Finding the isotropic strain that gives W (bcc) a chosen volume per atom

At which isotropic strain does the volume per atom of W (bcc) come to 16.18 Å³, within 0.07 Å³? Calculations with r2SCAN in the unnamed plane-wave code answer this. Runs are available only at the following settings: 0, +0.5, +1, +1.5, +2, +2.5 and +3 %.

The first calculation is done at 0 % and comes out at 15.91 Å³. So far the result is too low. It is known that a stretched lattice has more volume per atom, which points the search toward +0.5 %. That run gives 16.15 Å³. That is within the tolerance of the target, so the search ends after two runs in total.